## Crystals that contain germanium screened for formation energy

The search looks among 8 crystals that contain germanium for one with a formation energy of -0.62 eV/atom ± 0.02 eV/atom. Candidates are calculated one by one with rVV10 in the unnamed code. The mean atomic mass of each candidate is already known and listed below.

```
candidate   structure  mean atomic mass (u)
GePb5C4          P3m1                 115.7
Ga2GeBi2S7      P-3m1                  71.2
Ga3InGeTe7       P3m1                 107.5
Ca2GeSnF8        P4mm                  35.3
GeBiSbSe4         R3m                 102.8
Ge4TeSeO2          Pm                  66.1
PtGeSe2          P4mm                 106.4
GeSnSb4Te8       R-3m                 121.4
```

The search draws on a trend seen earlier for crystals that contain germanium: a higher mean atomic mass mostly comes with a higher formation energy.

1. The first candidate is Ga2GeBi2S7, with a formation energy of -0.48 eV/atom.
2. That is too high, so a crystal with a lower mean atomic mass comes next: Ge4TeSeO2, with a mean atomic mass of 66.1 u. It gives -0.63 eV/atom.

This value matches the target of -0.62 eV/atom within the tolerance, so the search ends with this crystal.